Matching a target formation energy within a set of crystals that contain sodium

Using VASP with PBEsol, we go through 9 crystals that contain sodium, one at a time, to find a formation energy of -0.40 eV/atom within 0.09 eV/atom.

Earlier calculations give the volume per atom of each candidate, listed below.

```
candidate                  volume per atom (Å³)
NaTi2BiO6 (R3)                             11.6
KNaF2 (R-3m)                               15.4
NaLaTi2O6 (Fm-3m)                          11.5
NaLiAu2Se2 (P4mm)                          19.7
NaYSO (P3m1)                               24.9
NaSbTe2 (P4/mmm)                           29.3
NaNbO3 (cubic perovskite)                  12.3
NaRePb2O6 (Fm-3m)                          13.4
KBa2Na3Sn2O8 (P1)                          16.0
```

In earlier results for crystals that contain sodium, volume per atom and formation energy mostly rise together: a larger volume per atom tends to mean a higher formation energy.

Our first calculation is for KBa2Na3Sn2O8, and it gives a formation energy of -1.86 eV/atom.

We need to go up, so we try a larger volume per atom: NaYSO at 24.9 Å³, which gives -1.96 eV/atom.

The rule of thumb does not hold for NaYSO, whose result moved away from the target. Other factors besides the volume per atom matter, so we carry on. With the result below the target, the next choice is NaSbTe2, which has a larger volume per atom of 29.3 Å³. Its result is -0.34 eV/atom.

This is close enough, so the search ends with this crystal after three runs.